Isotropic strain needed for a given shortest interatomic distance of La (P6_3/mmc)

The question is at which isotropic strain the shortest interatomic distance of La (P6_3/mmc) reaches 3.771 Å, within 0.001 Å. Calculations with r2SCAN in the unnamed plane-wave code answer it. Runs are available only at -0.59, 0, +0.81, +1.16 and +1.24 %.

The first run, at 0 %, gives 3.718 Å. The last result was too low. The next setting was chosen on the side indicated by a known effect. That effect is that stretching the lattice lengthens the bonds. With +1.16 %, the value is 3.768 Å. A straight line through the last two results meets the target near +1.230 %. The run at +1.24 % gives 3.771 Å. The target of 3.771 Å is reached within the tolerance. The search ends here after three runs.